The search varies the biaxial strain in the (0001) plane until the Fermi velocity of MoB2 (P6/mmm) matches 5.758 ×10⁵ m/s within 0.010 ×10⁵ m/s, using BLYP in Quantum ESPRESSO. Only the settings -3, -2, -1 and 0 % are available for this search.

The search begins at −3 %, which yields 5.658 ×10⁵ m/s. The first result, from a setting at the end of the range, lies below the target. The remaining settings all lie on one side, and the search picks −1 % from them. This run returns 5.814 ×10⁵ m/s.

A linear estimate from the last two runs puts the target near −1.7 %. The run at −2 %, the closest setting available, gives 5.762 ×10⁵ m/s. The value falls within the tolerance of the target, which ends the search.